The question here is which share of Zn replaced by Cd gives ZnO (wurtzite) a density of 6.55 g/cm³, within 0.03 g/cm³. We calculate the density with HSE06, using the unnamed plane-wave code. For this question, the available settings are 0, 33.3, 50, 83.3 and 100 %, and we cannot compute any values in between.

At 0 %, our first run yields 5.66 g/cm³. I start at one end of the range, and the result falls short. This leaves settings on one side only. With 50 %, the value becomes 6.25 g/cm³. A linear estimate from the last two points puts the target at about 75 %. The closest setting available is 83.3 %, and it yields 6.47 g/cm³. A straight line through the last two runs reaches the target at about 95 %. The nearest available setting is 100 %, which gives 6.54 g/cm³. Since the value is within the tolerance, the search ends.